Goal: find the biaxial strain in the (001) plane at which the mean nearest-neighbour distance of Si4Ge4PbC (Imm2) reaches 2.3547 Å, within 0.0010 Å. Calculations with PBE in the unnamed plane-wave code. The grid of settings is fixed at 0, +1, +2 and +3 %, so every run has to use one of these.

The first calculation, at 0 %, returns 2.3342 Å. As stretching a crystal usually moves its atoms apart, a value that is too low calls for a step toward +1 %. That run gives 2.3442 Å. Straight-line estimate: +2.1 %. Next run at +2 %, the nearest available, returns 2.3541 Å. The target is met within tolerance after three runs. No further runs.